For TaVC2 (R-3m), the mean nearest-neighbour distance is to be brought to 2.1585 Å, within 0.0010 Å, by varying the biaxial strain in the (0001) plane. Calculations with PBE in VASP supply the values. Only the settings -0.5, 0, +0.5 and +1 % can be computed.

The search begins at -0.5 %, which gives 2.1449 Å. So far the result is too low. It is known that stretching a crystal usually moves its atoms apart. The search therefore moves to 0 %, which gives 2.1507 Å.

The last two runs, joined by a straight line, meet the target near +0.67 %. Of the available settings, +0.5 % is closest. It gives 2.1564 Å. The value moved toward the target without reaching it, so the search continues to +1 %. There the result is 2.1622 Å. No available setting reaches the target of 2.1585 Å within the tolerance. It lies between the results for the neighbouring settings +0.5 % and +1 %. The closer of these is +0.5 %, which gives 2.1564 Å. By linear interpolation, the target would be reached at about +0.68 %.